Choosing the biaxial strain in the (100) plane that gives MgCo2O4 (Pmmn) its target band gap

Task: determine the biaxial strain in the (100) plane for which the band gap of MgCo2O4 (Pmmn) equals 1.40 eV to within 0.01 eV, using r2SCAN+rVV10 calculations in the unnamed code. The available settings are -3.6, -2.4, -1.2 and 0 %. Runs cannot be performed anywhere else.

A first calculation at 0 % yields 1.45 eV.

The first run, at the outermost setting, gave a value that is too high. With that, the search can only move in one direction. Next comes -2.4 %, with a result of 1.40 eV.

This falls within the tolerance, which ends the search.